Matching a required phonon-limited resistivity at 300 K within a set of crystals of three elements

Calculations with PBEsol in the unnamed code were run on one candidate at a time to find which of 10 crystals of three elements had a phonon-limited resistivity at 300 K of 9.9 μΩ cm, within 0.4 μΩ cm. For each candidate, Drude plasma energy was available from earlier calculations and is shown here.

| candidate | structure | Drude plasma energy (eV) |
|---|---|---|
| CaGaN | P4/nmm | 4.16 |
| NiPtGe | P4/nmm | 3.47 |
| TaVC2 | P-3m1 | 4.35 |
| LaRu2Si2 | I4/mmm | 4.31 |
| CaRu2P2 | I4/mmm | 4.22 |
| YNi2P2 | I4/mmm | 4.19 |
| NbWMo2 | P4/mmm | 7.82 |
| AlNiRh | P3m1 | 5.31 |
| PdPtGe | I-4m2 | 6.78 |
| Al3NiRu2 | Cmmm | 4.85 |

For crystals of three elements, earlier results indicated that phonon-limited resistivity at 300 K mostly fell as Drude plasma energy rose, with a higher Drude plasma energy giving a lower phonon-limited resistivity at 300 K. Candidates were chosen accordingly.

The first candidate was NbWMo2, with a phonon-limited resistivity at 300 K of 4.0 μΩ cm. The result was below the target, so the next candidate had a lower Drude plasma energy. This was AlNiRh (5.31 eV), which gave 9.8 μΩ cm. Its result lay close enough to the target of 9.9 μΩ cm, so this was the crystal that was looked for.